The isotopically pure lattice thermal conductivity at 300 K of crystals that contain oxygen and the choice of one crystal to match a target

Using PET-OMAD-S+D3(BJ) in UPET 0.3.1, we calculated the isotopically pure lattice thermal conductivity at 300 K of one candidate at a time, looking among 12 crystals that contain oxygen for a value of 20 W/(m K) within 4 W/(m K). Before any runs were made, the mean atomic mass of every candidate was available, and the table listed it.

| candidate | structure | mean atomic mass (u) |
|---|---|---|
| TiGeO4 | I-4m2 | 30.7 |
| BeO | wurtzite | 12.5 |
| BPO4 | I-4 | 17.6 |
| Ba2ZnWO6 | Fm-3m | 62.0 |
| Ba2MgWO6 | Fm-3m | 57.9 |
| SiO2 | rutile | 20.0 |
| MgO | rock salt | 20.2 |
| ZrO2 | P4_2/nmc | 41.1 |
| Na2HgO2 | I4/mmm | 55.7 |
| MgAl2O4 | spinel | 20.3 |
| HfO2 | P2_1/c | 70.2 |
| ZnO | zinc blende | 40.7 |

Among crystals that contain oxygen, earlier results showed that the isotopically pure lattice thermal conductivity at 300 K was mostly lower where the mean atomic mass was higher. The search followed this trend.

For the first candidate, Ba2ZnWO6, the calculation gave 5 W/(m K). The value lay below the target, so the search moved to a lower mean atomic mass. For Ba2MgWO6, with 57.9 u, the calculation gave 8 W/(m K). According to a straight line through the two latest points, the target corresponded to a mean atomic mass near 41.5 u. We chose ZrO2, whose mean atomic mass of 41.1 u came closest, and obtained 7 W/(m K). The rule of thumb failed for ZrO2, whose result moved away from the target. Since mean atomic mass evidently did not settle the matter alone, we carried on. Since the value was below the target, the search moved to a lower mean atomic mass with TiGeO4, at 30.7 u, which gave 19 W/(m K). The result was within the tolerance of the target, which identified this crystal as the one sought.